# The mean nearest-neighbour distance of SiC (P6_3mc) as a function of share of Si replaced by Ge: locating the target

For SiC (P6_3mc), we are looking for the share of Si replaced by Ge that gives a mean nearest-neighbour distance of 1.973 Å within 0.005 Å. Each run is an HSE06 calculation in the unnamed code. Only 0, 25, 50, 75 and 100 % are open to us as settings for the runs.

At 25 %, the starting point, the result is 1.890 Å. This falls short of the target, and a single run gives no direction, so we added a run at 75 %. The result is 1.927 Å. Since the last step was in the right direction but too short, we pushed on to 100 %, which gives 1.973 Å. This meets the target: 100 % gives 1.973 Å, after three runs.